Calculations with PET-OMAD-S, run in UPET, can tell us at which biaxial strain in the (001) plane the mean nearest-neighbour distance of Zn2SnO4 (Pbam) comes to 1.956 Å, within a tolerance of 0.001 Å. The calculations can only be carried out at a fixed set of settings, namely -0.5, 0, +0.5 and +1 %.

The search opens at -0.5 %, with a result of 1.949 Å. The value so far is too low. Since stretching a crystal usually moves its atoms apart, the next setting to try is 0 %, on the side this points to. It gives 1.953 Å. The last two points, joined by a straight line, suggest about +0.37 %. So the next run is at +0.5 %, the nearest setting, with a result of 1.956 Å. The target of 1.956 Å has now been reached closely enough, and the search finishes after three runs.

The table below lists every run described above, in the order in which it was carried out.

| strain (%) | mean nearest-neighbour distance (Å) |
|---|---|
| -0.5 | 1.949 |
| 0 | 1.953 |
| 0.5 | 1.956 |